**Which biaxial strain in the (100) plane gives Ba2LaRuO6 (P-1) the volume per atom we want?**

Using HSE06 in the unnamed plane-wave code, I look for the biaxial strain in the (100) plane at which the volume per atom of Ba2LaRuO6 (P-1) equals 15.525 Å³, within 0.010 Å³. You can choose among -0.5, 0, +0.5 and +1 %, since these are the settings at which runs can be done.

I start at −0.5 % and get 15.454 Å³.
The value so far is too low. Since stretching a crystal usually gives it more volume, I know which side to search on, and I try +0.5 % next. It gives 15.593 Å³.
According to a linear estimate from the last two runs, about +0.01 % should hit the target. The nearest available choice is 0 %. It yields 15.520 Å³.
That is within the tolerance, which ends the search.

I summarize the runs described so far in this table, keeping the order in which they were done.

| strain (%) | volume per atom (Å³) |
|---|---|
| −0.5 | 15.454 |
| 0.5 | 15.593 |
| 0 | 15.520 |